To find the biaxial strain in the (100) plane at which the density of LiMg6MnO8 (P4/mmm) comes to 3.868 g/cm³ (within 0.010 g/cm³), I ran PBEsol calculations in the unnamed plane-wave code. As for the grid, it covers -2, -1, 0, +1 and +2 % and nothing in between, since no other settings could be run.

At −1 %, the first calculation comes out at 3.818 g/cm³. Given that stretching a crystal usually lowers its density and that the result is too low, −2 % is next. That run returned 3.869 g/cm³.

That matches 3.868 g/cm³ within tolerance, so the search is done. Exactly 3.868 g/cm³ would fall at about −1.98 %, interpolated between the runs.